Our target is a density of states near the Fermi level of 0.17 states/eV per atom for Zn (hcp), within 0.01 states/eV per atom. We vary the share of Zn replaced by Mg and calculate each setting with r2SCAN in GPAW. We restrict the search to 0, 25, 50, 87.5 and 100 %, since the setup allows runs at these settings only.

The first result is 0.37 states/eV per atom, at 100 %. At the outermost setting the first run gives a value that is too high. The remaining candidates all lie on one side, and the next run, with 87.5 %, gives 0.34 states/eV per atom.

Drawing a straight line through the last two results, we expect the target at about 17 %. The closest setting we can use is 25 %, which gives 0.23 states/eV per atom. Still short of the target, we push further to 0 %, which gives 0.17 states/eV per atom. That meets the tolerance, and the search for 0.17 states/eV per atom ends here.